Here there are 11 films with (110) faces, and the goal is the one whose ionisation energy comes to 4.427 eV, within 0.100 eV. Each candidate is calculated separately with PBEsol, using VASP.

Each candidate's band gap is already known from earlier calculations, and the table below lists them:

```
candidate,crystal structure,film,band gap (eV)
RbI(110),CsCl type,12.3 Å,3.2
CdTe(110),zinc blende,4.6 Å,2.0
CaV2O6(110),C2/m,10.3 Å,2.6
BaS(110),–,"11 Å, Ba at the surface",1.5
K2NaF3(110),–,"11 Å, Na at the surface",4.7
AlCuSe2(110),I-42d,7.9 Å,1.3
ZrTiO4(110),Pmc2_1,3.6 Å,3.8
ZnSnP2(110),I-42d,4.0 Å,1.1
GaAlN2(110),P4/mmm,18.6 Å,0.8
SiGe(110),zinc blende,"21.5 Å, H-capped",0.7
ScPO4(110),I4_1/amd,4.7 Å,4.2
```

We lean on earlier results for films with (110) faces here, which show that those with a larger band gap mostly also have a higher ionisation energy.

First up is RbI(110), which gives 4.971 eV. The value lies above the target. A crystal with a smaller band gap should help, so CdTe(110) (2.0 eV) is next, giving 5.358 eV. Contrary to the rule of thumb, CdTe(110) ends up further from the target. Clearly more than the band gap matters, but the search continues. We're above the target, so we pick ZnSnP2(110), whose band gap of 1.1 eV is smaller. That gives 5.388 eV. The result for ZnSnP2(110) moved away from the target, against the rule of thumb, so the band gap isn't the whole story. Still, the search goes on. We're above the target, so we pick SiGe(110), whose band gap of 0.7 eV is smaller. That gives 4.384 eV. So the search stops here, since this crystal is the one we were after, found after four runs.